## Searching sheets that contain antimony for a target ionisation energy

Among 15 sheets that contain antimony, we seek one with an ionisation energy of 5.26 eV within 0.05 eV. The calculations use r2SCAN as implemented in GPAW, one candidate at a time. The table gives the mean nearest-neighbour distance of the candidates, taken from earlier calculations.

```
candidate     mean nearest-neighbour distance (Å)
GeBiSbTe4                                   2.987
BiSbTe2S                                    2.981
BaSb2Te4                                    3.145
BiSbSe3                                     2.863
BiSbTeSe2                                   2.905
PbSb2Te4                                    3.088
AgSbBr4                                     2.821
Bi3SbTe6                                    3.057
NaSbBr4                                     2.831
BiSbTe2Se                                   2.983
SbAsI6                                      2.907
Bi2Sb2Te4SeS                                2.966
GeSb2Te4                                    2.983
GeBiSbSe4                                   2.790
Ge2Sb2S5                                    2.675
```

Among sheets that contain antimony, those with a larger mean nearest-neighbour distance mostly have a lower ionisation energy, according to earlier results. The search uses this trend. We compute Bi3SbTe6 first and obtain 5.44 eV. Since the value is above the target, we try PbSb2Te4, with a larger mean nearest-neighbour distance of 3.088 Å. This gives 5.28 eV. The search is complete after two runs, as this crystal meets the target within the tolerance.